To find which of 11 zinc vacancies came to a defect formation energy of 3.999 eV, within 0.200 eV, candidates were calculated singly in UPET with PET-OMat-S. Earlier calculations had given the outward shift of the neighbours for each candidate, listed in the table below.

```
candidate,crystal structure,defect,mean outward shift of neighbours (Å)
ZnSiH6,Imma,"Zn vacancy, cell of 31 atoms",0.10
Sr3Zn4Sb4,Immm,"Zn vacancy, cell of 32 atoms",0.04
BaZn2P2,I4/mmm,"Zn vacancy, cell of 24 atoms",0.08
MgZn2S3,R3m,"Zn vacancy (site 2 of 4), cell of 35 atoms",0.06
MgZn2,cubic Laves,"Zn vacancy, cell of 23 atoms",-0.09
MgZn3O4,Cm,"Zn vacancy (site 3 of 3), −2.4% biaxial strain in the (11-20) plane, cell of 31 atoms",0.13
Mg4ZnO5,R-3m,"Zn vacancy, cell of 39 atoms",0.08
Mg2ZnO3,P-3m1,"Zn vacancy, cell of 23 atoms",0.09
ZnNi2Ge,Heusler,"Zn vacancy, cell of 31 atoms",-0.04
ZnGeN2,P3m1,"Zn vacancy, cell of 35 atoms",0.11
Zn2TeSe,P3m1,"Zn vacancy (next to 4 Se), cell of 31 atoms",-0.05
```

The choice of candidates followed earlier results for zinc vacancies, in which a larger outward shift of the neighbours mostly came with a higher defect formation energy. The search began with the Zn vacancy in MgZn3O4, which gave 5.350 eV. To bring the value down, the Zn vacancy in BaZn2P2 was calculated next, its outward shift of the neighbours being 0.08 Å and thus smaller. The result was 1.706 eV. The straight line through the last two points reached the target at an outward shift of the neighbours near 0.11 Å. The next candidate was therefore the Zn vacancy in ZnGeN2, whose outward shift of the neighbours is 0.11 Å. It gave 3.845 eV. As this crystal met the target of 3.999 eV, it was taken as the result of the search.